Picking one of the films that contain oxygen by its net spin moment per atom

To find which of 11 films that contain oxygen had a net spin moment per atom of 0.33 μB (tolerance 0.02 μB), I calculated the net spin moment per atom candidate by candidate using the unnamed plane-wave code with r2SCAN. For each candidate, the density of states near the Fermi level from earlier calculations is shown in the table.

| candidate | crystal structure | film | DOS within 0.2 eV of the Fermi level (states/eV per atom) |
|---|---|---|---|
| Sr2FeO3(001) | Immm | 12.4 Å | 0.117 |
| CrAg2O2(10-10) | P-3m1 | 10.1 Å | 0.250 |
| VO2(100) | Pnma | 13.9 Å | 0.268 |
| TiNbO4(100) | I-4m2 | 5.9 Å | 0.178 |
| Mn2ZnO6(10-10) | P-31m | 12.4 Å | 0.250 |
| MnZn2CdO4(110) | – | 9 Å, Mn at the surface | 0.051 |
| Ba3IrSeO5(010) | – | 12 Å, Se at the surface | 0.311 |
| Cr2Ag3AuO4(10-10) | – | 10 Å, Au at the surface | 0.242 |
| NaCr2Ag3O4(10-10) | – | 10 Å, Na at the surface | 0.284 |
| Sr2VO4(001) | I4/mmm | 18.8 Å | 0.313 |
| TiRuO4(010) | Cmmm | 9.9 Å | 0.285 |

For films that contain oxygen, a higher density of states near the Fermi level had mostly gone with a smaller net spin moment per atom in earlier results. I chose candidates with that in mind. First I calculated NaCr2Ag3O4(10-10). Its net spin moment per atom was 0.57 μB. Since the value was too high, I went for Sr2VO4(001), with a higher density of states near the Fermi level of 0.313 states/eV per atom. It came out at 0.14 μB. A linear estimate from the previous two results put the target at a density of states near the Fermi level near 0.300 states/eV per atom. Next was Ba3IrSeO5(010), whose density of states near the Fermi level of 0.311 states/eV per atom was the closest left, and it came out at 0.20 μB. The result was below the target, so the next candidate needed a lower density of states near the Fermi level. I chose TiRuO4(010) (0.285 states/eV per atom), which gave 0.33 μB. That was within the tolerance of the target, so this crystal was the one I was looking for.